At which share of Cl replaced by Br does the density of KCl (rock salt) come to 2.754 g/cm³, within 0.040 g/cm³? Calculations with r2SCAN, run in the unnamed plane-wave code, are used to answer this. Calculations are possible at 0, 25, 50, 75 and 100 % and at no other setting.

First, 75 % is tried, giving 2.564 g/cm³. This is too low. With one run, the direction is not yet known, so a second run is made at 100 %, giving 2.738 g/cm³. With this, the target of 2.754 g/cm³ is matched within the tolerance. The search ends here.